Which of 10 crystals that contain sodium reaches a formation energy of −0.8637 eV/atom, within 0.1000 eV/atom? Each candidate is calculated in turn with PW91 in VASP. The following table gives, for each candidate, the mean nearest-neighbour distance obtained in earlier calculations.

| candidate | structure | mean nearest-neighbour distance (Å) |
|---|---|---|
| NaF | rock salt | 2.3464 |
| Na3AuO | Pm-3m | 2.4983 |
| NaPt3B | P6/mmm | 2.2917 |
| NaAlGe | P4/nmm | 2.8055 |
| Na2MnZnO4 | P-6m2 | 1.9646 |
| Na2NbZnO4 | P-6m2 | 2.0499 |
| Na2Re2AsP | P4mm | 2.6488 |
| Na2F | CdI2 type | 2.4005 |
| NaLiTaNbO6 | R3 | 1.9853 |
| Na3LiI4 | P-43m | 2.9232 |

The choice is guided by earlier results for crystals that contain sodium, in which the formation energy is mostly higher where the mean nearest-neighbour distance is larger.

The search starts with NaLiTaNbO6, which gives −2.7014 eV/atom. This result is too low, so a crystal with a larger mean nearest-neighbour distance is taken next: Na3AuO, with a mean nearest-neighbour distance of 2.4983 Å. It gives −0.8887 eV/atom. With this value inside the tolerance, the search is complete after two runs.